The question here is what strain along [001] under uniaxial stress brings the mean nearest-neighbour distance of Nb3Si (Pm-3n) to 2.613 Å, to within 0.001 Å. Calculations with r2SCAN in GPAW answer it. For this check, the available settings are 0, +0.8, +1.6 and +2.4 %, so the answer has to come from one of those.

Starting at 0 % gives 2.624 Å.

The value from the first run is too high, and that run used the end setting of the range. So the only settings worth trying are on the opposite side. With +0.8 % the result is 2.613 Å. So +0.8 % it is, with 2.613 Å, close enough to 2.613 Å. That took two runs.